To find a crystal among 8 crystals that contain chlorine with an effective hole mass of 1.5 mₑ (within 0.1 mₑ), candidates were calculated one after another at the PBEsol level using GPAW 26.7.0. The band gap of each candidate is known from earlier calculations and is listed in the following table.

| candidate | band gap (eV) |
|---|---|
| Tl2BrCl (Fd-3m) | 1.861 |
| CsAuBr2Cl (Cm) | 0.295 |
| Cs2Pb2Br3Cl3 (R-3m) | 1.547 |
| CsSr2AsCl2 (P-6m2) | 0.465 |
| CsSnI2Cl (Pmmm) | 1.498 |
| NaCaLaCl6 (P312) | 4.577 |
| CsRbTlBiCl6 (F-43m) | 1.643 |
| Li2AuCl3 (Cmcm) | 1.700 |

Earlier results for crystals that contain chlorine show that those with a larger band gap mostly have a larger effective hole mass. This guides the choice among the candidates.

The search starts with CsSr2AsCl2, which yields an effective hole mass of 0.7 mₑ. With the result below the target, we turned to Tl2BrCl, whose band gap of 1.861 eV is larger, and found 0.4 mₑ. Contrary to the rule of thumb, the result for Tl2BrCl moved away from the target, which shows that the band gap alone does not determine the outcome. Since the result falls short of the target, we moved to a larger band gap and calculated NaCaLaCl6 (4.577 eV), obtaining 1.5 mₑ. This crystal is therefore the one that was looked for, and the search ends after three runs.